Searching crystals that contain zirconium for a given formation energy

Among 10 crystals that contain zirconium, we seek a formation energy of -3.09 eV/atom, allowing a deviation of 0.10 eV/atom. Calculations with PBEsol in Quantum ESPRESSO 7.5 proceed one candidate at a time.

The following table gives, for every candidate, the mean nearest-neighbour distance known from earlier calculations.

| candidate | mean nearest-neighbour distance (Å) |
|---|---|
| PbZrO3 (cubic perovskite) | 2.24 |
| ZrHfO4 (P-4m2) | 2.07 |
| BaCa3Zr4O12 (P-42m) | 2.17 |
| ZrHf2CN2 (P-3m1) | 2.28 |
| ZrCo6Si6 (P6/mmm) | 2.35 |
| Zr2Pb3S7 (I4/mmm) | 2.60 |
| Zr3Nb2O10 (C2/m) | 2.15 |
| ZrHfCN (P2_1/m) | 2.28 |
| ZrHf2TiN4 (Cmmm) | 2.20 |
| ZrTaSi2 (Immm) | 2.63 |

Earlier calculations on crystals that contain zirconium reveal a trend: the crystals with a larger mean nearest-neighbour distance mostly show a higher formation energy as well. The search follows this trend. We take ZrHf2CN2 first and obtain a formation energy of -1.68 eV/atom. This result is too high, so we turn to a crystal with a smaller mean nearest-neighbour distance: ZrHfO4, whose mean nearest-neighbour distance is 2.07 Å. It gives -3.55 eV/atom. The last two results, joined by a straight line, point to a mean nearest-neighbour distance of about 2.12 Å. Of the candidates left, Zr3Nb2O10 (2.15 Å) comes closest, and its calculation returns -3.06 eV/atom. This crystal matches the target -3.09 eV/atom and ends the search after three runs.